## NbC (rock salt): finding the pressure that gives the wanted mean nearest-neighbour distance

I wanted the pressure at which NbC (rock salt) has a mean nearest-neighbour distance of 2.221 Å, to within 0.001 Å. To find it, I ran PBEsol in CP2K 2026.2. The only settings available for runs are 0, 2, 4 and 6 GPa.

Starting at 0 GPa, I get 2.225 Å. The result so far is too high. Since pressure usually brings the atoms closer together, I moved to 4 GPa, which gives 2.216 Å. A straight line through the last two runs reaches the target at about 1.8 GPa. The nearest setting available is 2 GPa, which gives 2.221 Å. This lies within the tolerance, which ends the search after three runs.